Which of the crystals that contain cadmium reaches a given minimum direct gap

This section searches 11 crystals that contain cadmium for a minimum direct gap of 0.96 eV within 0.05 eV. Each candidate is calculated in turn with PBEsol in FLEUR. Each candidate comes with a known mean atomic mass, collected in the table below.

```json
[
  {"candidate": "MgCd2Te2Se", "structure": "Cm", "mean atomic mass (u)": 97.22},
  {"candidate": "MgCd3TeSe3", "structure": "P3m1", "mean atomic mass (u)": 90.76},
  {"candidate": "Zn4CdS5", "structure": "R3m", "mean atomic mass (u)": 53.42},
  {"candidate": "CdSb2O6", "structure": "P-31m", "mean atomic mass (u)": 50.21},
  {"candidate": "MgCdSe2", "structure": "R3m", "mean atomic mass (u)": 73.66},
  {"candidate": "Cd2TeSe", "structure": "P3m1", "mean atomic mass (u)": 107.85},
  {"candidate": "Zn2CdHgS4", "structure": "P3m1", "mean atomic mass (u)": 71.50},
  {"candidate": "Al2CdS4", "structure": "spinel", "mean atomic mass (u)": 42.09},
  {"candidate": "Lu2CdS4", "structure": "spinel", "mean atomic mass (u)": 84.37},
  {"candidate": "Cs2CdSnBr5Cl", "structure": "Amm2", "mean atomic mass (u)": 93.19},
  {"candidate": "Zn3Cd3Se5S", "structure": "P3m1", "mean atomic mass (u)": 80.02}
]
```

Earlier results establish a rule that holds for crystals that contain cadmium: as the mean atomic mass rises, the minimum direct gap mostly falls. This rule steers the search.

1. Our first calculation, for Cs2CdSnBr5Cl, gives a minimum direct gap of 1.53 eV.
2. To bring the result down, we take a crystal with a higher mean atomic mass, namely Cd2TeSe at 107.85 u. Its result is 0.15 eV.
3. From a linear estimate through the last two results, the target lies at a mean atomic mass of about 99.25 u. The closest remaining crystal, MgCd2Te2Se (97.22 u), gives 0.99 eV.

This crystal meets the target of 0.96 eV, and the search stops.